# Finding a match for a given maximum zone-centre phonon frequency without LO shift in crystals of four elements

Task: find which of 13 crystals of four elements has a maximum zone-centre phonon frequency without LO shift of 3250.72 cm⁻¹, within 100.00 cm⁻¹. The maximum zone-centre phonon frequency without LO shift is calculated for one candidate at a time, with r2SCAN+D3(BJ) in the unnamed plane-wave code. The table lists the known mean atomic mass of each candidate.

```
candidate	structure	mean atomic mass (u)
H4C9N2O	C2/m	9.8
H4CN2O	P-42_1m	7.5
SrCaSbI	P4/mmm	94.1
As4Te4SeS	P2/m	92.1
ZrSnSe2S2	P3m1	72.0
WMoSe3S	Pmn2_1	91.5
BaBiAsO6	P312	57.5
Ba2LaNbO6	C2/m	60.2
WMoSe2S2	Cm	83.6
ScSbTeSe2	R3m	90.5
YSc2InN4	I-4m2	43.7
Zn2GeSnN4	Pc	47.3
La2MgGeO6	R-3	47.1
```

Guide for the choice: among crystals of four elements, a higher mean atomic mass has mostly come with a lower maximum zone-centre phonon frequency without LO shift in earlier results.

Run 1 is SrCaSbI. The maximum zone-centre phonon frequency without LO shift comes out at 172.34 cm⁻¹. Below target. Next candidate: H4CN2O, whose mean atomic mass is lower at 7.5 u. Result: 3601.41 cm⁻¹. A straight line through the last two results puts the target at a mean atomic mass of about 16.4 u. Of those left, H4C9N2O comes nearest (9.8 u). It gives 3189.63 cm⁻¹. This crystal fits the target 3250.72 cm⁻¹. The search ends here, after three runs.